Which strain along [110] under uniaxial stress gives Al5Ni2 (I4/mmm) a volume per atom of 14.195 Å³, to within 0.010 Å³? PBE runs in SIESTA settle this. Runs are possible only at the following settings: -1.2, 0, +1.2 and +2.4 %.

A first run at 0 % yields 14.014 Å³.

+1.2 % is chosen next, because the value is too low and stretching a crystal usually gives it more volume. It gives 14.103 Å³.

Drawing a straight line through the last two results puts the target near +2.4 %. The run at +2.4 %, the nearest setting, gives 14.192 Å³.

This lies within the tolerance of the target, so no further run is needed. Total: three runs.

In order, the runs were as follows.

```
strain (%)  volume per atom (Å³)
0                         14.014
1.2                       14.103
2.4                       14.192
```